For HfTiI8 (P2), the volume per atom should be 38.12 Å³, within 0.02 Å³. Which strain along [100] under uniaxial stress gives this? PBE+D3(BJ) calculations in VASP 6.6.1 are used to find out. The available settings are -1, -0.5, 0, +0.5 and +1 %, and no others.

At 0 %, the first run gives 38.03 Å³. At this point the value is too low. The next setting follows from a known fact: stretching a crystal usually gives it more volume. So we take +1 %. This gives 38.24 Å³. Draw a straight line through the last two results. It meets the target near +0.43 %. So the next run is at +0.5 %, which gives 38.13 Å³. This is within the tolerance. The search ends.